**Screening crystals that contain hydrogen for a given band gap**

The task is to find, among 10 crystals that contain hydrogen, one whose band gap is 6.118 eV to within 0.200 eV. Each candidate is calculated in turn with HSE06+D3(BJ) in VASP. Keep in mind that the structures were not relaxed with the same method: the relaxation was done with PBEsol. For every candidate we already know the mean atomic mass, as the following table shows.

```
candidate           mean atomic mass (u)
SrCaH4 (Pmc2_1)                    21.96
KHF2 (I4/mcm)                      19.53
Cs2LiGaH4F2 (C2/m)                 38.45
Cs2LiGaH6 (P-3m1)                  34.85
Sr2HN (R-3m)                       47.56
CaGaSnH (P3m1)                     57.38
CaGaSiH (P3m1)                     34.72
MgCdHF3 (Cmcm)                     32.45
AlH3 (Pnnm)                         7.50
CaGaGeH (P3m1)                     45.86
```

Among crystals that contain hydrogen, a higher mean atomic mass has mostly gone with a smaller band gap in earlier results. This tells us where to look first. Our first calculation is for CaGaSnH, with a result of 0.665 eV. We fell short, so next comes MgCdHF3, whose mean atomic mass of 32.45 u is lower. Its result is 6.032 eV. That is within the tolerance, so this crystal is the one we wanted.